### The shear modulus of Li8HfO6 (R-3) as a function of share of Li replaced by Na: work so far

We want to find the share of Li replaced by Na at which the shear modulus of Li8HfO6 (R-3) comes to 34.14 GPa, to within 0.50 GPa, using SevenNet-0 calculations in SevenNet. Only the settings 12.5, 62.5, 75 and 100 % are available for runs.

Our first calculation was done at 12.5 %. It gives 41.69 GPa. The first run already used the setting at the end of the range, and its value came out too high. Only settings on one side remain, so the next run used 75 %, which gave 33.93 GPa. That meets the target of 34.14 GPa within the tolerance, which ends the search after two runs.